Among 14 crystals that contain chlorine, we searched for one with a density of 5.79 g/cm³, within 0.10 g/cm³, calculating the density with LDA in SIESTA 5.4.2 for one candidate at a time. Each candidate is listed below together with its known mean atomic mass.

| candidate | structure | mean atomic mass (u) |
|---|---|---|
| Cs2CdHgCl6 | Fm-3m | 79 |
| AgBiNCl | R3m | 92 |
| Li2CuBr2Cl | P3m1 | 45 |
| Cu4I3Cl | P-43m | 84 |
| SnPbPCl | P2/m | 98 |
| LiAgCl2 | R-3m | 46 |
| NbPCl | R3m | 53 |
| BiCl3 | ReO3 type | 79 |
| Na6Cr2BrClO8 | P4mm | 27 |
| GaCCl | P-3m1 | 39 |
| WClO2 | P4/mmm | 63 |
| CaCl2 | fluorite | 37 |
| Be2BiCl | P3m1 | 66 |
| NiAgPCl | R3m | 58 |

Candidates were chosen according to earlier findings for crystals that contain chlorine, in which a higher mean atomic mass mostly accompanied a higher density.

The first candidate was Be2BiCl, with a calculated density of 5.51 g/cm³.

To raise the result, we selected Cs2CdHgCl6, whose mean atomic mass of 79 u was higher, and obtained 4.73 g/cm³.

The calculation for Cs2CdHgCl6 departed from the rule of thumb and moved the result away from the target, showing that more than the mean atomic mass mattered. We continued the search. As the result was too low, AgBiNCl followed, with a higher mean atomic mass of 92 u. It gave 8.18 g/cm³.

A straight line through the last two results placed the target at a mean atomic mass of about 83 u. Of the remaining candidates, Cu4I3Cl came closest, with 84 u, and gave 5.78 g/cm³.

This crystal was accordingly the one sought, and no further candidates were examined after four runs.